Finding the share of In replaced by Ga that gives InAs (zinc blende) a chosen density

The task is to find the share of In replaced by Ga at which InAs (zinc blende) has a density of 5.261 g/cm³, within 0.010 g/cm³, using SevenNet-0 in SevenNet 0.13.0. The choice is limited to 0, 25, 50, 75 and 100 %, since runs are possible only there.

A first run at 0 % yields 5.312 g/cm³. At the first setting, which lies at one end of those available, the value is too high. It follows that the next candidate is 50 %. This run gives 5.208 g/cm³. By a straight line through the last two points the target lies at about 25 %. The run at 25 %, nearest to it, gives 5.264 g/cm³. This is within the tolerance, so the search ends after three runs.